Calculations with PET-OMat-S in UPET are used to find the pressure that brings the density of AgBr (rock salt) to 6.70 g/cm³ within 0.04 g/cm³. Calculations are available only at the following settings: 0, 1.5, 3 and 6 GPa.

The starting point is 0 GPa. The result there is 6.27 g/cm³. The value so far is too low. Since pressure raises the density, the next run uses 1.5 GPa, which gives 6.50 g/cm³.

From a straight line through the previous two points, the target should be reached at roughly 2.8 GPa. The next run, at 3 GPa, gives 6.68 g/cm³. This is within the tolerance of the target, and the search ends.